# Tuning the surface energy of As3P (R-3m) by thickness of a film with (10-11) faces

For As3P (R-3m), the thickness of a film with (10-11) faces is adjusted until the calculated surface energy lies within 0.01 J/m² of 0.23 J/m². All runs use PET-OMAD-S in UPET. The set of permitted settings is restricted to 5.4, 10.8, 16.2 and 21.7 Å.

At 16.2 Å the calculation yields 0.28 J/m². Since the result lies above the target and one run fixes no direction, a further run is made at 5.4 Å. It yields 0.16 J/m². The target lies between the results at 5.4 Å and 16.2 Å, so the next run is at 10.8 Å, between the two. It gives 0.23 J/m². The result lies within the tolerance, so the search ends here.

All runs described above are listed below in the order in which they were made.

```
thickness (Å),surface energy (J/m²)
16.2,0.28
5.4,0.16
10.8,0.23
```